Finding the biaxial strain in the (001) plane at which Sn (diamond) reaches a set in-plane stress

We look for the biaxial strain in the (001) plane that brings the in-plane stress of Sn (diamond) to −0.5 GPa, within 0.1 GPa, calculating each setting with LDA in SIESTA. Only the settings -1.5, -0.75, +0.75 and +1.5 % are available, so the search is limited to these values.

At −1.5 %, the first result is −1.0 GPa.

So far the result is too low. We know that more stretching needs more tensile stress, so the next run uses −0.75 %. It gives −0.5 GPa.

This is within the tolerance, so the search ends here.